Selecting a crystal from crystals that contain aluminium by its shear modulus

Which of 8 crystals that contain aluminium has a shear modulus of 36.05 GPa, within 2.00 GPa? We calculate the shear modulus one candidate at a time with PBEsol in Quantum ESPRESSO 7.5.

The formation energy of each candidate is known from earlier calculations and is listed in the following table.

```json
[
  {"candidate": "ScAlGa2O6 (R3)", "formation energy (eV/atom)": -2.62},
  {"candidate": "BaAl2Te4 (I422)", "formation energy (eV/atom)": -0.85},
  {"candidate": "AlGaInP3 (Imm2)", "formation energy (eV/atom)": -0.38},
  {"candidate": "Al4Rh3Ir (Im-3m)", "formation energy (eV/atom)": -1.05},
  {"candidate": "AlIn3N4 (P-43m)", "formation energy (eV/atom)": -0.35},
  {"candidate": "Al3BP4 (P-43m)", "formation energy (eV/atom)": -0.39},
  {"candidate": "AlGa2SbAs2 (Imm2)", "formation energy (eV/atom)": -0.24},
  {"candidate": "LiZrAlPd (F-43m)", "formation energy (eV/atom)": -0.65}
]
```

Earlier results for crystals that contain aluminium show that those with a higher formation energy mostly have a lower shear modulus, and this guided the choice of candidates. For the first candidate, Al4Rh3Ir, the calculation gives 103.72 GPa. Since the result lies above the target, we turn to a crystal with a higher formation energy, namely AlGa2SbAs2 (−0.24 eV/atom), which yields 36.82 GPa. Its value matches the target of 36.05 GPa within the tolerance, so this crystal is the one the search was looking for.